Search among crystals that contain manganese by mean nearest-neighbour distance

Which of 9 crystals that contain manganese has a mean nearest-neighbour distance of 2.65 Å, within 0.01 Å? The mean nearest-neighbour distance is calculated for one candidate at a time with PBEsol in the unnamed plane-wave code. Below, each candidate appears with its known mean atomic mass.

| candidate | structure | mean atomic mass (u) |
|---|---|---|
| MnAlCo2 | Heusler | 50 |
| Zr3Mn3Ir3SiGe2 | Imm2 | 99 |
| Mn2Fe2Co | C2/m | 56 |
| MnCoSn | P6_3/mmc | 78 |
| TiMnF6 | R-3 | 27 |
| MnPd2Ge | Heusler | 85 |
| Mn3Fe6Si2Ge | Immm | 52 |
| MnNi6Pt | P4/mmm | 75 |
| MnZnNiRh | Pmmm | 70 |

Guiding the choice is a trend seen in earlier results for crystals that contain manganese: a higher mean atomic mass mostly goes with a larger mean nearest-neighbour distance.

The search begins with MnAlCo2, which gives 2.44 Å. Since the result is too low, the next candidate has a higher mean atomic mass. MnNi6Pt, with 75 u, gives 2.48 Å. The next candidate, MnPd2Ge, has a higher mean atomic mass (85 u), as the last result was too low. It gives 2.65 Å. With this crystal found, the search is complete after three runs.